We search 17 crystals of space group R3m for one with a Debye temperature of 498.04 K to within 10.00 K, running PET-OMat-S calculations in UPET 0.3.1 one candidate at a time.

For each candidate, the volume per atom is known from earlier calculations and appears below.

| candidate | volume per atom (Å³) |
|---|---|
| Al3In2P5 | 22.953 |
| HfTiC | 14.844 |
| Ga5As2P3 | 21.999 |
| HfTiN2 | 13.481 |
| Zn2NiAuGe2 | 17.219 |
| GeSn4Te4S | 30.704 |
| Co3Ni3Pt | 11.760 |
| MnCo3Ni | 10.844 |
| ZrSiC2 | 13.561 |
| CrCdTeSe | 29.707 |
| Hf2CoNiSi2 | 16.059 |
| WMoGe | 16.001 |
| AlGa6P4N3 | 16.737 |
| Mg4ZnTe3S2 | 28.694 |
| Al4GaAs5 | 23.596 |
| Al5BiSb4 | 30.842 |
| ThGd2Fe9 | 15.410 |

Among crystals of space group R3m, a larger volume per atom has mostly gone with a lower Debye temperature in earlier results, which helps us decide what to try. The first candidate is Al4GaAs5, with a Debye temperature of 369.10 K. Too low. We move to WMoGe, whose volume per atom is smaller at 16.001 Å³, and get 302.02 K. The rule of thumb does not hold for WMoGe, whose result moved away from the target. Other factors besides the volume per atom matter, so we carry on. Since the result is below the target, we pick a crystal with a smaller volume per atom, namely MnCo3Ni (10.844 Å³). It gives 493.92 K. That lies close enough to 498.04 K, so this is the crystal the search was meant to find.